Runs with HSE06 in VASP 6.6.1 were carried out on MnTl4SnF12 (R-3m) to find the pressure that gives a band gap of 3.081 eV, within 0.060 eV. Relaxation of the crystal structures was carried out earlier with PBEsol. The runs are limited to 0, 2, 4, 6 and 8 GPa, and no other settings can be calculated.

A first run was made at 6 GPa, giving 2.526 eV.

This value is too low, and from a single run the direction of the correction cannot be told, so a second run was made at 4 GPa. It gave 2.759 eV.

A linear estimate from the last two runs places the target near 1.2 GPa. The closest available setting is 2 GPa, where 3.057 eV was obtained.

A value of 3.057 eV, obtained at 2 GPa, meets the target of 3.081 eV, so no further runs were needed after three runs.

All runs described above are listed below in the order in which they were carried out.

| pressure (GPa) | band gap (eV) |
|---|---|
| 6 | 2.526 |
| 4 | 2.759 |
| 2 | 3.057 |